The search concerns 10 crystals that contain germanium. The aim is to find one with a mean nearest-neighbour distance of 2.58 Å ± 0.02 Å, calculating the candidates one at a time with PET-OMat-S in UPET. Listed below is the mean atomic mass, already available, for each candidate.

```
candidate    structure  mean atomic mass (u)
GePb7            P-43m                   190
FeGe          P6_3/mmc                    64
CeNi2SiGe         I4mm                    72
Si3GeSn4          Pmm2                    79
TiVNiGe         Pmn2_1                    58
InGeBiSe4        I-4m2                   102
Nb3Co3SiGe2      P-62m                    70
Si7GeSn2            Cm                    51
Ni3PdSi3Ge          Pm                    55
Fe9Pt2Ge          Cmmm                    80
```

For crystals that contain germanium, earlier results indicate that the mean nearest-neighbour distance is mostly larger where the mean atomic mass is higher. This serves as a guide.

The calculation for Ni3PdSi3Ge, the first candidate, yields 2.33 Å. A value below the target calls for a higher mean atomic mass. The choice is InGeBiSe4, whose mean atomic mass is 102 u, and its result is 2.83 Å. A linear estimate places the target at a mean atomic mass of about 78 u. Among those not yet calculated, Si3GeSn4 comes closest with 79 u. It yields 2.60 Å. This is the crystal sought. The search ends after three runs.